YScAl2N4 (Pmm2): the biaxial strain in the (001) plane required for a given density

Calculations with SevenNet-l3i5 in SevenNet were used to find the biaxial strain in the (001) plane at which YScAl2N4 (Pmm2) has a density of 4.63 g/cm³, within 0.01 g/cm³. No runs can be made at settings other than -3, -2, -1 and 0 %.

A value of 4.77 g/cm³ was obtained from the first run, at -2 %.

So far the value is too high. The next setting, -1 %, was picked on the side indicated by the fact that stretching a crystal usually lowers its density, and it gave 4.70 g/cm³.

By a linear estimate through the last two runs, about 0.0 % would be needed. At 0 %, the nearest setting available, 4.63 g/cm³ was obtained.

The target of 4.63 g/cm³ is met within the tolerance, so no further runs were needed.